The question for WMo2TeO12 (P4) is at which biaxial strain in the (100) plane its minimum direct gap reaches 1.03 eV, within 0.01 eV. We answer it with r2SCAN calculations in VASP. The settings available for runs are -2.25, -1.5, -0.75 and 0 %, and only those.

Our first run is at -1.5 %. It comes out at 1.09 eV. Too high so far. One run is not enough to know which way to go, so a second one at -0.75 % follows, giving 1.06 eV. From the last two runs, a linear estimate lands at about 0.00 %. The closest setting we can use is 0 %. Result: 1.03 eV. Good enough: it is inside the tolerance band around 1.03 eV, so no further runs are needed.